# Screening crystals of space group P4/mmm that contain nitrogen for a prescribed density of states near the Fermi level

Which of 11 crystals of space group P4/mmm that contain nitrogen has a density of states near the Fermi level of 0.308 states/eV per atom, within 0.020 states/eV per atom? Candidates are calculated one at a time with PBE in ABINIT.

The candidates and their known mean atomic masses are listed below.

```
candidate  mean atomic mass (u)
Ti4CN3                       31
TiInCN                       47
CrInCN                       48
ZrInCN                       58
ZrTiN2                       42
ZrHfN2                       74
ZrMoN2                       54
Hf2CN                        96
Ti2PN                        35
Zr2CN                        52
V2CN                         32
```

We rely on a trend found in earlier results for crystals of space group P4/mmm that contain nitrogen. A higher mean atomic mass there mostly comes with a lower density of states near the Fermi level. This trend informs which candidate to try.

Starting with Zr2CN, the result is 0.256 states/eV per atom. The result is below the target. A lower mean atomic mass is chosen next: TiInCN, with 47 u, which gives 0.324 states/eV per atom. This crystal is the one that was sought. Its value matches the target of 0.308 states/eV per atom within the tolerance.